# Finding a crystal with the wanted density of states at the Fermi level among crystals that contain tellurium

We search 10 crystals that contain tellurium for one with a density of states at the Fermi level of 0.14 states/eV per atom, within 0.02 states/eV per atom, and calculate each candidate in turn with LDA in CP2K 2026.2. The table below lists the mean nearest-neighbour distance of each candidate from earlier calculations.

```
candidate	mean nearest-neighbour distance (Å)
ScSbTe2S (R3m)	2.79
FeTe2 (P6_3/mmc)	2.59
In2Te2S (R3m)	2.79
FeTe2 (P-3m1)	2.55
Ga4Te3Se3 (Cm)	2.60
InBiSb2Te6 (R3m)	3.01
CdGeTe2 (I4/mcm)	2.86
TiSiTe2 (Pmm2)	2.67
Ga2Te2S (R3m)	2.61
Ti2TeSe3 (P3m1)	2.57
```

Among crystals that contain tellurium, a larger mean nearest-neighbour distance mostly goes with a lower density of states at the Fermi level, according to earlier results. This guides which candidate we try.

For In2Te2S, the first candidate, we get 0.37 states/eV per atom.

We need a lower result, so we take CdGeTe2, with a larger mean nearest-neighbour distance of 2.86 Å. The calculation gives 0.36 states/eV per atom.

The result is too high. Next comes InBiSb2Te6, whose mean nearest-neighbour distance is larger at 3.01 Å, and it yields 0.03 states/eV per atom.

No untried candidate lies in the range the search now points to. The results and the search rule call for a mean nearest-neighbour distance between 2.86 Å and 3.01 Å. The closest we get is 0.03 states/eV per atom, for InBiSb2Te6, so the search ends without a match.